### Screening crystals that contain bromine for a chosen effective hole mass

Our task is to find, among 14 crystals that contain bromine, a crystal with an effective hole mass of 0.706 mₑ, within 0.050 mₑ. Each candidate is calculated in turn with LDA, using VASP.

Each candidate's band gap is already available from earlier calculations, and the table below sets these values out.

```
candidate           band gap (eV)
Rb2TeBr3Cl3 (Fmm2)            1.7
SnH5CI2BrN2 (Pm)              0.4
CsPbBrCl2 (P4/mmm)            1.2
MoAsBr (R3m)                  0.4
Cs4BrCl3 (Pmmm)               4.6
CsPbBr2Cl (P4/mmm)            1.2
Cs2Pb2Br3Cl3 (Cm)             1.5
RbKIBr (R3m)                  3.7
RbPbI2Br (Pmmm)               1.8
La2I3Br3 (Amm2)               1.6
MgSn2I3Br3 (P31m)             1.4
CsRbIn2Br3F3 (R3m)            2.3
Li5Br2Cl3 (R-3m)              5.2
K2BrCl (R-3m)                 4.5
```

Our choice is guided by earlier results for crystals that contain bromine, in which a larger band gap mostly went along with a larger effective hole mass.

We start with SnH5CI2BrN2, whose effective hole mass comes out as 0.071 mₑ.

To raise the result, a candidate with a larger band gap is selected: CsRbIn2Br3F3 (2.3 eV), giving 1.253 mₑ.

By a linear estimate from the last two results, the target should lie at a band gap of about 1.4 eV. The candidate left that comes nearest is MgSn2I3Br3, with 1.4 eV, and its result is 0.458 mₑ.

If we draw a straight line through the last two results, the target falls at a band gap of roughly 1.7 eV. The closest remaining candidate is Rb2TeBr3Cl3, at 1.7 eV, which yields 1.109 mₑ.

The straight line through the two most recent results reaches the target at a band gap of about 1.5 eV. Choosing the nearest remaining crystal, Cs2Pb2Br3Cl3 with 1.5 eV, we find 0.190 mₑ.

Since the value is too low, the search turns to a larger band gap, choosing La2I3Br3 (1.6 eV). It gives 0.671 mₑ.

With this result inside the tolerance, we have found the crystal we were looking for.